There are 13 films with (11-20) faces to choose from, and the one wanted has an ionisation energy of 5.716 eV, to within 0.090 eV. Its ionisation energy is found by calculations with r2SCAN in VASP 6.6.1, done for one candidate after another. Before these calculations, the crystal structures were relaxed with PBEsol, which is another method.

For each candidate, the band gap has been calculated before, and the values are given in the table below.

```
candidate          crystal structure    film  band gap (eV)
CdS(11-20)                  wurtzite   8.2 Å           2.34
Si2GeC(11-20)                   P3m1   3.4 Å           0.74
Al2AsP(11-20)                    R3m   9.9 Å           1.15
Al3AsP2(11-20)                  P3m1   7.8 Å           1.57
MgZnO2(11-20)                   P3m1   9.8 Å           2.60
AlAs(11-20)                 wurtzite  12.0 Å           1.92
HgSe(11-20)                 wurtzite  10.9 Å           0.77
BiSb(11-20)                      R3m  13.3 Å           0.32
MgSe(11-20)                 wurtzite   6.3 Å           3.47
YScAlN3(11-20)                  P3m1   8.0 Å           1.05
Cd2HgTe2Se(11-20)               P3m1   9.0 Å           1.47
GaInBiAs(11-20)                  R3m   4.4 Å           1.28
SrCd2Sb2(11-20)                P-3m1   7.1 Å           0.71
```

The choice of candidates was guided by a trend seen in earlier results for films with (11-20) faces: those with a larger band gap mostly have a higher ionisation energy. For the first candidate, BiSb(11-20), the calculated ionisation energy is 4.559 eV. The result lies below the target, so Cd2HgTe2Se(11-20) is tried next, as its band gap is larger (1.47 eV). It gives 5.484 eV. The last two results give a straight line. The target lies at a band gap of about 1.76 eV. Of the candidates left, AlAs(11-20) is closest (1.92 eV). It gives 5.702 eV. With this value inside the tolerance, this crystal is the one that was looked for.